The maximum zone-centre phonon frequency without LO shift of 13 crystals of the CsCl type is calculated one candidate at a time, with CHGNet 0.3.0 in the chgnet package, until one reaches 106.8 cm⁻¹ within 6.0 cm⁻¹.

Each candidate is listed with its known mean atomic mass:

```
candidate,mean atomic mass (u)
FeCo,57
ErZn,116
CsAu,165
TiRh,75
FeRh,79
BeNi,34
HfSb,150
ZrRu,96
AlRu,64
RbAu,141
ScRu,73
MnNi,57
HfIn,147
```

The choice is guided by earlier results for crystals of the CsCl type: a higher mean atomic mass usually comes with a lower maximum zone-centre phonon frequency without LO shift.

1. Starting with HfSb gives a maximum zone-centre phonon frequency without LO shift of 63.4 cm⁻¹.
2. The result lies below the target, so ErZn is tried next, as its mean atomic mass is lower (116 u). It gives 94.4 cm⁻¹.
3. Drawing a straight line through the two most recent results points to a mean atomic mass of roughly 102 u. Among the candidates left, ZrRu lies closest, at 96 u, and its calculation returned 44.2 cm⁻¹.
4. Contrary to the rule of thumb, the result for ZrRu moved away from the target, which shows that mean atomic mass is not all that counts. Because the last result is too low, FeCo was taken next, as its mean atomic mass of 57 u is lower, and the calculation gives 192.7 cm⁻¹.
5. The last two results, joined by a straight line, suggest a mean atomic mass of about 80 u. The nearest candidate still available is FeRh at 79 u. It gives 105.1 cm⁻¹.

This meets the target within the tolerance, so the search ends here with this crystal.